Among 11 crystals of space group R3m, we search for one with a band gap of 2.279 eV within 0.100 eV. Candidates are computed one by one using BLYP in SIESTA 5.4.2. All structures had previously been relaxed at the PBEsol level.

The mean atomic mass of each candidate is already known and listed below.

| candidate | mean atomic mass (u) |
|---|---|
| AlB4Sb4N | 57.1 |
| Al3In2P4N | 44.8 |
| SiSn | 73.4 |
| SiGe | 50.4 |
| MgZnAlGa3O8 | 32.4 |
| Al3In2Sb4N | 81.2 |
| Al3In2As4N | 62.4 |
| SiC | 20.0 |
| ScZnGaO4 | 34.9 |
| ZrHf2Nb2N5 | 70.4 |
| GaAlAs2 | 61.6 |

Within crystals of space group R3m, previous results link a higher mean atomic mass mostly to a smaller band gap. The next candidate is chosen with this in mind.

The calculation for SiSn comes first and returns 0.470 eV. Next is SiGe, whose mean atomic mass of 50.4 u is lower. Its result is 0.714 eV. Since the value is too low, SiC is tried next, having a lower mean atomic mass of 20.0 u. It yields 2.263 eV. With this, the crystal sought is found after three runs.